The aim is to find which of 8 palladium-doped crystals that contain platinum has a substitution energy of 0.12 eV, to within 0.01 eV. The substitution energy is calculated with HSE06 in the unnamed plane-wave code, one candidate at a time.

For each candidate, the change in volume per atom is already known from previous calculations and is tabulated below.

| candidate | crystal structure | defect | change in volume (%) |
|---|---|---|---|
| CuPt7 | Fm-3m | Pd-doped, cell of 32 atoms | -0.096 |
| Ag3Pt | Cu3Au type | Pd-doped, cell of 32 atoms | 0.051 |
| Pt5Rh | P4/mmm | Pd-doped, cell of 54 atoms | -0.064 |
| TiPt3 | P6_3/mmc | Pd-doped, cell of 32 atoms | -0.098 |
| VPt3 | I4/mmm | Pd-doped, cell of 32 atoms | -0.242 |
| AgPt3 | Cu3Au type | Pd-doped, cell of 32 atoms | -0.029 |
| AlPt3 | Cu3Au type | Pd-doped, cell of 32 atoms | -0.045 |
| PtMo3 | Pm-3n | Pd-doped, cell of 32 atoms | -0.094 |

Earlier results for palladium-doped crystals that contain platinum show that those with a larger change in volume per atom mostly have a lower substitution energy. This trend, which holds for palladium-doped crystals that contain platinum, guides the choice of candidates. Beginning with Pd-doped Ag3Pt, the result is -0.37 eV. This is too low, so the next candidate has a smaller change in volume per atom: Pd-doped PtMo3, with -0.094 %. It gives 0.80 eV. The last two results, taken on a straight line, point to a change in volume per atom of about -0.010 %. Of those still untried, Pd-doped AgPt3 (-0.029 %) lies closest, and it gives -0.11 eV. A straight line through the last two results puts the target at a change in volume per atom of about -0.045 %. Of the candidates left, Pd-doped AlPt3 comes closest (-0.045 %), and it gives 0.17 eV. The search was closed after four runs without a match. On the results so far and the rule guiding the search, the crystal sought should have a change in volume per atom between -0.045 % and -0.029 %, yet none of the untried candidates falls within that interval. The closest value found was that of Pd-doped AlPt3, at 0.17 eV.